## Finding the strain along [0001] under uniaxial stress that gives ReB2 (P6_3/mmc) a wanted c-axis product of resistivity and mean free path

We want the c-axis product of resistivity and mean free path of ReB2 (P6_3/mmc) to come to 6.37 ×10⁻¹⁶ Ω m², within 0.01 ×10⁻¹⁶ Ω m², by changing the strain along [0001] under uniaxial stress. Calculations with PBEsol in VASP 6.6.1 show when it does. The choice is limited to -1, -0.5, 0, +0.5 and +1 %, the only settings at which runs can be made.

We start at +1 % and get 6.21 ×10⁻¹⁶ Ω m². The first result, taken at an end of the range, was too low. That leaves settings on one side only, so we go on with 0 %, which yields 6.28 ×10⁻¹⁶ Ω m².

Draw a straight line through the last two results: it hits the target near -1.29 %. The nearest setting we can use is -1 %, and it gives 6.37 ×10⁻¹⁶ Ω m². That is close enough to the target of 6.37 ×10⁻¹⁶ Ω m², and we are done after three runs.